## Finding the thickness of a film with (100) faces that gives TiNiSi2 (Pmn2_1) a chosen surface energy

I want to find the thickness of a film with (100) faces at which TiNiSi2 (Pmn2_1) has a surface energy of 1.431 J/m², within 0.006 J/m². For this I use PBE in GPAW. Keep in mind that the only settings I am able to compute are 3.8, 5.7, 7.6 and 9.5 Å.

Starting at 9.5 Å, I find 1.317 J/m². My first run used a setting at one end of the range, and the value came out too low. That leaves settings on one side only, so I try 5.7 Å next, which gives 1.395 J/m².

The value moved towards the target without reaching it, so I go further, to 3.8 Å. It gives 1.427 J/m². This is close enough to the target of 1.431 J/m², and the search ends after three runs.